The question was which of 16 crystals of two elements has a mean nearest-neighbour distance of 2.2539 Å, within 0.0400 Å. I calculated the mean nearest-neighbour distance one candidate at a time with rVV10 in VASP.

For guidance I had the mean atomic mass of all candidates already, as in this table.

```
candidate   structure  mean atomic mass (u)
Cu3Pt      Cu3Au type                  96.4
Al2Ru          I4/mmm                  51.7
TiV           WC type                  49.4
FeTe           P4/nmm                  91.7
NbN         NiAs type                  53.5
SiSe2       CdI2 type                  62.0
HC2            P2_1/c                   8.3
SiS2           P2_1/c                  30.7
MoS2              R3m                  53.4
GaP          P6_3/mmc                  50.3
CrB2           P6/mmm                  24.5
PdSn        NiAs type                 112.6
TaNb        CsCl type                 136.9
Se2C             Pbcn                  56.7
Ge2Te            Cmcm                  91.0
MoSe2        P6_3/mmc                  84.6
```

Earlier results for crystals of two elements show that those with a higher mean atomic mass mostly have a larger mean nearest-neighbour distance as well, so I used that to guide the choice.

1. The first candidate was SiS2, and its mean nearest-neighbour distance came out as 2.1558 Å.
2. Too low, so I picked GaP, whose mean atomic mass of 50.3 u is higher. Its result was 2.2734 Å.

The target is met by GaP, with 2.2734 Å, and the search needed two runs.